# Search for the shear strain between [001] and [010] at which MgH4Cl2O2 (C2/m) reaches a given maximum zone-centre phonon frequency without LO shift

Goal: a maximum zone-centre phonon frequency without LO shift of 3495.4 cm⁻¹ for MgH4Cl2O2 (C2/m), within 0.4 cm⁻¹, by varying the shear strain between [001] and [010]. All runs use PBE in VASP. Each run must use one of the following settings: 0, +1.12, +2.25 and +3.38 %.

Run 1 at 0 %: 3490.7 cm⁻¹. The first run used an end of the available range and gave a value below the target. Only settings on one side remain, so +1.12 % is run next. It gives 3495.6 cm⁻¹. The result lies within the tolerance of the target, and the search stops after two runs.